**Finding the pressure at which TaSi4Ge2C3 (P3m1) reaches the wanted density**

At what pressure does TaSi4Ge2C3 (P3m1) reach a density of 5.436 g/cm³, to within 0.004 g/cm³? I run GFN1-xTB calculations in tblite 0.8.0 to answer that. I can run the calculations at 0, 0.5, 1 and 2 GPa and at no other settings.

The first run, at 1 GPa, gives 5.459 g/cm³. The value so far is too high. Since pressure raises the density, I move to 0 GPa, which gives 5.416 g/cm³. Going by a straight line through the last two points, the target lies at about 0.47 GPa. So I take 0.5 GPa, the nearest setting, which gives 5.438 g/cm³. This meets the target 5.436 g/cm³ within the tolerance, so no further runs are needed.